# Target band gap for HfSiO4 (I4_1/amd): search over thickness of a film with (110) faces

For HfSiO4 (I4_1/amd), the thickness of a film with (110) faces giving a band gap of 4.0 eV within 0.1 eV is located by calculations with PBE in VASP 6.6.1. Structural relaxation preceded these calculations and was carried out with PBEsol. Calculations are available only at the following settings: 4.7, 7, 9.3 and 11.6 Å.

A first calculation at 11.6 Å gives 4.6 eV. The first run used the extreme setting at one end of the available range, and its value was already too high. Only settings on one side of it could therefore bring the value down, and the next run used 7 Å, which gave 4.3 eV. Not far enough yet, though in the right direction. At 4.7 Å, further along, the result is 4.0 eV. This meets the target within the tolerance. In total, three runs were needed.